A search over the pressure for a wanted lattice parameter c of CuO (P4_2/mmc)

At which pressure does the lattice parameter c of CuO (P4_2/mmc) reach 5.152 Å, within 0.001 Å? This is answered by calculations with PBE in VASP. Within this protocol, a run can be made at each of 0, 2, 4, 6 and 8 GPa, and at no setting outside this list.

Run 1 is made at 0 GPa. It gives 5.161 Å. Because pressure usually shortens the lattice parameters, a result that is too high tells us which side to search next. The protocol takes 4 GPa and obtains 5.152 Å. The result lies close enough to the target of 5.152 Å, and the search stops after two runs.